We look for the biaxial strain in the (0001) plane at which the strain normal to the plane of MgGeN2 (P3m1) reaches 1.3 %, within 0.1 %, and answer this with PET-OMAD-S calculations in UPET. We restrict the search to -3, -1.5, +1.5 and +3 %, since the setup allows runs at these settings only.

We begin with a run at +3 %, which gives -1.6 %. The result so far is too low. Since a crystal that is stretched in a plane usually gets thinner across it, the search moves to +1.5 %, which gives -0.8 %.

By a linear estimate, the target lies at about -2.4 %. The run at -3 %, the nearest available setting, gives 1.3 %. This is within the tolerance, so the search ends.